Calculations with LDA in GPAW 26.7.0, done for one candidate at a time, are used to find which of 12 crystals that contain cobalt has a volume per atom of 7.96 Å³, within 0.30 Å³. Already available for all candidates is the mean atomic mass, listed here.

| candidate | structure | mean atomic mass (u) |
|---|---|---|
| TiTaCo5Ru | Pmm2 | 78.07 |
| CoNi2Ru | C2/m | 69.35 |
| CoNi3Si3Ge | Pm | 48.99 |
| LuYCo6B4 | P6/mmm | 55.06 |
| CoPtRuMoSi8 | P2/m | 56.31 |
| Ti3Co3Si2Ge | P-6 | 49.91 |
| CoSi | P2_13 | 43.51 |
| CoPtMo2Si8 | P2/m | 55.88 |
| Co2B | I4/mcm | 42.89 |
| Ti4CoIr3Sb4 | P-43m | 109.51 |
| CoSe | rock salt | 68.95 |
| CoB | NiAs type | 34.87 |

Guiding the choice is a trend seen in earlier results for crystals that contain cobalt: a higher mean atomic mass mostly goes with a larger volume per atom.

The first candidate is TiTaCo5Ru, with a volume per atom of 11.46 Å³. Too high. Moving to a lower mean atomic mass, the next choice is LuYCo6B4 (55.06 u), which yields 10.15 Å³. For Co2B, chosen for its lower mean atomic mass of 42.89 u after a result that was too high, the calculation gives 8.17 Å³. The target of 7.96 Å³ is met within the tolerance by this crystal, and no further candidates are needed.